# Control of density in TaNbAsP (Imm2) by biaxial strain in the (001) plane

We determine, with PBE calculations in VASP, the biaxial strain in the (001) plane that brings the density of TaNbAsP (Imm2) to 9.68 g/cm³ within 0.01 g/cm³. Calculations are available only at -3, -2, -1 and 0 %.

The search begins at 0 %, with a result of 9.40 g/cm³. So far the value is too low. The next setting, -2 %, is chosen on the side indicated by the fact that stretching a crystal usually lowers its density, and it gives 9.59 g/cm³.

From a linear estimate through the last two points, the target lies at about -2.9 %. The run at the nearest available setting, -3 %, gives 9.68 g/cm³. With 9.68 g/cm³ at -3 %, the target of 9.68 g/cm³ is met after three runs.